Question: which of the 10 crystals of space group P-6m2 reaches a Young's modulus of 137.5 GPa, within 6.0 GPa? It is answered by calculating one candidate at a time with MACE-MPA-0 in MACE 0.3.16.

From earlier calculations, the candidates have the volumes per atom shown in the table.

```
candidate,volume per atom (Å³)
Al6SiGe,16.253
Sc3Mn3Sn2,19.374
ScGaIn2O6,12.630
Fe3Ni3Sn2,13.625
SiC,10.935
InCu6Sn,14.425
CuAgBi2O4,18.162
Au3Pd3Sn2,18.002
Y4P2O3,18.531
Mn4AlGaC2,10.913
```

Earlier results for crystals of space group P-6m2 show that those with a larger volume per atom mostly have a lower Young's modulus. This guides the choice of the next candidate. The search begins with InCu6Sn, which gives 93.1 GPa. Since the value is too low, the search moves to a smaller volume per atom. The choice is ScGaIn2O6 (12.630 Å³), which gives 166.9 GPa. The straight line through the last two points meets the target at a volume per atom near 13.345 Å³. The candidate closest to this is Fe3Ni3Sn2 (13.625 Å³): 137.7 GPa. The search therefore ends here, after three runs, with the crystal that reaches 137.5 GPa.